### Matching a target density of states near the Fermi level within a set of crystals that contain tantalum

We calculate the density of states near the Fermi level of 11 crystals that contain tantalum one by one with LDA in Quantum ESPRESSO 7.5 until one reaches 0.306 states/eV per atom within 0.020 states/eV per atom. We use crystal structures that were relaxed beforehand with r2SCAN.

The table below lists the known mean atomic mass of every candidate.

| candidate | mean atomic mass (u) |
|---|---|
| TaRu3Si2 (P4/mmm) | 90.1 |
| TaNb4Ru5 (P2/m) | 105.8 |
| Ta2S5 (C2/m) | 74.6 |
| Ta2Nb4C3 (Cm) | 85.5 |
| TaPd2 (Immm) | 131.3 |
| Ba2TaIrO6 (P4/mmm) | 74.4 |
| TaWMoP3 (Amm2) | 92.3 |
| TaNbCN (R-3m) | 75.0 |
| TiTa2Nb2Ru5 (P4/mmm) | 110.1 |
| TiTaC2 (Pmmn) | 63.2 |
| Ta3NbRu4 (I4/mmm) | 130.0 |

Earlier results establish a rule that holds for crystals that contain tantalum: the mean atomic mass and the density of states near the Fermi level mostly rise together. This rule steers the search.

We begin with TiTa2Nb2Ru5, which gives 0.899 states/eV per atom. The result is too high. A lower mean atomic mass points to TiTaC2, with 63.2 u, and the calculation gives 0.305 states/eV per atom. The value lies within the tolerance, so this is the crystal in question and no further candidates need checking.